### Number of layers as a control of the effective electron mass in PtO2 (CdI2 type)

The aim is the number of layers that brings the effective electron mass of PtO2 (CdI2 type) to 0.927 mₑ within 0.020 mₑ. The calculations use rev-vdW-DF2 in VASP 6.6.1. Calculations are available only at 1, 2, 3 and 4 layers.

The first run, at 1 layer, gives 1.429 mₑ. Because the first run, at the end of the range, produced a value above the target, the search continued on the only side left. The run at 3 layers gave 0.981 mₑ.

The change went the right way but fell short. Continuing to 4 layers gives 0.922 mₑ. With this, the search for 0.927 mₑ is complete after three runs.